# Screening crystals that contain barium for a target density of states at the Fermi level

We looked for a crystal with a density of states at the Fermi level of 0.272 states/eV per atom, give or take 0.020 states/eV per atom, among 10 crystals that contain barium. Candidates were calculated one by one with r2SCAN in the unnamed plane-wave code.

The table below lists the mean nearest-neighbour distance of each candidate, as found in earlier calculations.

| candidate | structure | mean nearest-neighbour distance (Å) |
|---|---|---|
| BaFe2As2 | I4/mmm | 2.5173 |
| BaRu2As2 | I4/mmm | 2.6310 |
| BaRuO3 | cubic perovskite | 2.1772 |
| BaCu2As2 | I4/mmm | 2.6405 |
| BaAg2As2 | I4/mmm | 2.8326 |
| BaCaMn2O6 | P4/mmm | 2.0626 |
| Ba2HfNbO6 | P4/mmm | 2.2308 |
| BaCaNb2O6 | P4/mmm | 2.1752 |
| BaSnSO2 | P4/mmm | 2.3665 |
| Ba2TiRuO6 | Fm-3m | 2.1572 |

Among crystals that contain barium, a larger mean nearest-neighbour distance has mostly gone with a higher density of states at the Fermi level in earlier results, and the search uses that as a guide. The search begins with Ba2TiRuO6, at 0.217 states/eV per atom. Too low. We move to a larger mean nearest-neighbour distance and try BaRuO3 (2.1772 Å), which gives 0.241 states/eV per atom. The result is below the target, so the next candidate should have a larger mean nearest-neighbour distance. Ba2HfNbO6, with 2.2308 Å, comes out at 0.259 states/eV per atom. So this is the crystal we were looking for.